Ionisation energy among films with (001) faces that contain oxygen

Question: which of 11 films with (001) faces that contain oxygen has an ionisation energy of 6.99 eV, within 0.10 eV? The ionisation energy is calculated with PBEsol in VASP, one candidate at a time. From earlier calculations, the mean nearest-neighbour distance is known for every candidate. It is listed below.

```
candidate	crystal structure	film	mean nearest-neighbour distance (Å)
Mg2ZnO3(001)	Immm	4.5 Å	2.07
YAsO4(001)	I4_1/a	8.4 Å	1.81
NaIO4(001)	I4_1/a	11.7 Å	1.90
TaNO(001)	P2_1/c	5.1 Å	1.94
HfO2(001)	rutile	6.4 Å	1.94
Li2CO3(001)	C2/c	8.4 Å	1.49
HfTiO4(001)	P2_1	15.1 Å	1.97
ZnSn2O5(001)	Cmcm	15.4 Å	2.00
BaTeO3(001)	P2_1/m	20.3 Å	2.05
BiPO4(001)	Cmcm	14.4 Å	1.68
Al4GeO8(001)	C2/m	7.6 Å	1.79
```

For films with (001) faces that contain oxygen, a larger mean nearest-neighbour distance mostly goes with a lower ionisation energy. We use this to pick the next candidate.

ZnSn2O5(001) is calculated first. It gives 6.49 eV.

Since the result is too low, the next candidate has a smaller mean nearest-neighbour distance. This is TaNO(001), with 1.94 Å. Its result: 6.93 eV.

The result is within the tolerance. The search ends with this crystal.